# Picking a crystal with a set shear modulus from crystals that contain aluminium

The question is which of 15 crystals that contain aluminium has a shear modulus of 106.6 GPa, within 5.0 GPa. The shear modulus is calculated with PET-OMat-S in UPET, one candidate at a time. For each candidate, the mean nearest-neighbour distance is available from earlier calculations:

\begin{tabular}{lr}
\hline
candidate & mean nearest-neighbour distance (Å) \\
\hline
Al2Ga5InSb2P6 (Fmm2) & 2.4504 \\
Al3WN4 (P2/m) & 2.0389 \\
ZrHfAl4C5 (R3m) & 2.0904 \\
AlGa3In4As4P4 (P1) & 2.4762 \\
BeAlCo2 (Heusler) & 2.3713 \\
BaEuAl8 (Cmmm) & 2.8099 \\
Al6Pt3Ir (P3m1) & 2.5252 \\
Hf3Ti3Al6C10 (P-3m1) & 2.0970 \\
La3AlB (Pm-3m) & 2.8618 \\
AlGa3BiAs3 (Pm) & 2.5252 \\
Al2GaIn2Sb5 (Imm2) & 2.7311 \\
AlInAg2Te4 (I-4) & 2.7235 \\
ScAl2GaN4 (P4/mmm) & 2.0544 \\
Al4Ni2Ru2Mo (P3m1) & 2.4250 \\
Al2NiPt (Pmn2\_1) & 2.5105 \\
\hline
\end{tabular}

Going by earlier results for crystals that contain aluminium, those with a larger mean nearest-neighbour distance mostly have a lower shear modulus. This guides which one to try. For ZrHfAl4C5, the first candidate, the calculation gives 129.6 GPa. That is too high, so a crystal with a larger mean nearest-neighbour distance comes next: Hf3Ti3Al6C10, whose mean nearest-neighbour distance is 2.0970 Å. It gives 144.9 GPa. Against expectation, Hf3Ti3Al6C10 lands further from the target, which shows that mean nearest-neighbour distance isn't the only factor. With the last result too high, BeAlCo2 follows (mean nearest-neighbour distance 2.3713 Å, which is larger), and it gives 107.8 GPa. Close enough: this is the crystal that was wanted.